# Search over biaxial strain in the (100) plane for a target strain normal to the plane of Cr2AlB2 (Cmmm)

The task is to find the biaxial strain in the (100) plane at which Cr2AlB2 (Cmmm) has a strain normal to the plane of -0.236 %, within 0.040 %. The calculations use PBEsol in SIESTA 5.4.2. The available settings are limited to -1, -0.5, +0.5 and +1 %.

The search starts at -0.5 %. The result is 0.186 %. So far the value is too high. It is known that a crystal that is stretched in a plane usually gets thinner across it. This points to +0.5 % as the next setting. The result is -0.232 %. The result is close enough to the target. No further runs are needed.